A target ionisation energy among films that contain antimony

We look for an ionisation energy of 4.92 eV, within 0.02 eV, among 12 films that contain antimony. One crystal is calculated at a time. The method is PBE, and the program is CP2K. The structures used here come from an earlier relaxation with PBEsol.

For reference, the table gives the band gap of all candidates. The numbers are from earlier calculations.

| candidate | crystal structure | film | band gap (eV) |
|---|---|---|---|
| BiSbTe2Se(010) | Cm | 8.5 Å | 0.424 |
| Ga5SbAs4(100) | Imm2 | 6.1 Å | 0.183 |
| Al3Ga2Sb5(100) | C2 | 14.5 Å | 0.388 |
| GaInSb2(11-20) | P3m1 | 4.5 Å | 1.288 |
| Al5Sb2P3(100) | I-4m2 | 8.1 Å | 0.612 |
| Ga5SbAs2P2(100) | I-4m2 | 4.0 Å | 0.784 |
| In2SbP(11-20) | P3m1 | 8.7 Å | 1.099 |
| LaSbO4(010) | Pbcn | 19.4 Å | 2.623 |
| In3SbP2(100) | I-4m2 | 8.6 Å | 0.738 |
| Al2GaInSb4(11-20) | R3m | 4.4 Å | 1.250 |
| Al4GaSbAs4(11-20) | R3m | 4.1 Å | 1.727 |
| BaTiNi2Sb2(11-20) | R3m | 4.3 Å | 0.366 |

Among films that contain antimony, a larger band gap usually goes with a higher ionisation energy. The search uses this to pick the next candidate.

1. The first crystal tried is BiSbTe2Se(010), with an ionisation energy of 4.72 eV.
2. The result is below the target. The next candidate should have a larger band gap. That is In3SbP2(100), at 0.738 eV, which gives 4.74 eV.
3. The last result is too low. A larger band gap should help, so In2SbP(11-20) (1.099 eV) is calculated. It gives 4.93 eV.

This crystal reaches 4.92 eV within the tolerance. The search stops here.